## Tuning the maximum zone-centre phonon frequency without LO shift of Si (P6_3/mmc) through the biaxial strain in the (0001) plane

The aim of this part of the work was to locate the biaxial strain in the (0001) plane for which the maximum zone-centre phonon frequency without LO shift of Si (P6_3/mmc) equals 400.2 cm⁻¹ within a tolerance of 0.5 cm⁻¹. The calculations were carried out with MACE-MPA-0 in MACE. Since runs are possible only at 0, +1.5, +3 and +4.5 %, the answer is restricted to these values.

At 0 %, the initial run gives 420.4 cm⁻¹. With the first run at the edge of the range giving too high a value, the search could continue in one direction only, and the run at +3 % then gave 399.9 cm⁻¹.

This is close enough to the target of 400.2 cm⁻¹ to fall within the tolerance, which ended the search. An interpolation between the calculated points places the exact value of 400.2 cm⁻¹ at approximately +2.96 %.